The aim here is to find the biaxial strain in the (001) plane at which the volume per atom of GaIn3P4 (Pmm2) reaches 23.63 Å³ within 0.05 Å³, using PBEsol calculations in VASP 6.6.1. Runs are available at -1.5, 0, +1.5 and +3 % and at no other settings, which means the setting in question can only be one of these.

A first calculation at +3 % yields 24.60 Å³. It is known that stretching a crystal usually gives it more volume. With the current value too high, this pointed the search toward +1.5 %, and the run there gave 24.30 Å³. A straight line through the last two runs reaches the target at about -1.9 %, so the nearest available setting, -1.5 %, is taken next and gives 23.62 Å³. That is close enough to 23.63 Å³ to fall within the tolerance, and no further runs were needed.

Each run mentioned above appears in the table that follows, listed in the sequence in which it was made.

```
strain (%)  volume per atom (Å³)
3                          24.60
1.5                        24.30
-1.5                       23.62
```